The biaxial strain in the (0001) plane required for a target in-plane stress in Na2TaNbO6 (R3)

We sought the biaxial strain in the (0001) plane at which the in-plane stress of Na2TaNbO6 (R3) reaches 2.12 GPa within 0.40 GPa, using PET-OMat-S calculations in UPET 0.3.1. Calculations are available only at the following settings: -1.5, -0.75, +0.75 and +1.5 %.

The first setting, -1.5 %, gives a value of -4.20 GPa.

Because more stretching needs more tensile stress, a value that is too low indicates on which side the target lies. The next run was therefore made at +0.75 % and yielded 2.02 GPa. The tolerance is thus satisfied, and the search terminates after two runs.